We are looking for a crystal among 13 crystals of space group Imm2 with a formation energy of -0.213 eV/atom, give or take 0.040 eV/atom. Each candidate is calculated in turn with PBE in VASP 6.6.1. From previous calculations, we already know the mean nearest-neighbour distance of every candidate. They are listed below.

| candidate | mean nearest-neighbour distance (Å) |
|---|---|
| Ti3VCN | 2.0318 |
| TiSnAs2Te2 | 2.8165 |
| Mg4CdSe4S | 2.5526 |
| TiSnAs2Se2 | 2.6141 |
| Zn2CrTe3 | 2.6780 |
| GaIn2As2P | 2.5122 |
| ZrHf2V | 2.8075 |
| TiTaNbC3 | 2.2015 |
| Al3AsP2 | 2.3978 |
| Zr2HfNi3Sn3 | 2.6496 |
| TiRuGe2O8 | 1.9213 |
| NbVP2 | 2.4455 |
| TiSnAs2S2 | 2.5329 |

The choice is guided by a trend seen in earlier results for crystals of space group Imm2: the ones with a larger mean nearest-neighbour distance mostly have a higher formation energy. First up is ZrHf2V, with a formation energy of 0.135 eV/atom. That is too high. The next candidate, TiSnAs2Se2, has a smaller mean nearest-neighbour distance (2.6141 Å) and gives -0.367 eV/atom. A straight line through the last two results puts the target at a mean nearest-neighbour distance of about 2.6734 Å. Of the candidates left, Zn2CrTe3 comes nearest (2.6780 Å), and it gives -0.227 eV/atom. This crystal meets the target of -0.213 eV/atom within the tolerance, and the search ends.